At what biaxial strain in the (010) plane does the minimum direct gap of Sn2SeS (Pmn2_1) come to 1.51 eV (within 0.03 eV)? To find out, we ran GLLB-SC calculations in GPAW. These calculations start from structures that had already been relaxed with rev-vdW-DF2. Only a fixed set of settings is available for runs, namely -2, -1, 0, +1 and +2 %.

We start at 0 % and get 1.38 eV. That is too low, and from one run we cannot tell which way to go, so the second run is at +1 %. It gives 1.52 eV. The target of 1.51 eV is met within the tolerance, and the search ends here.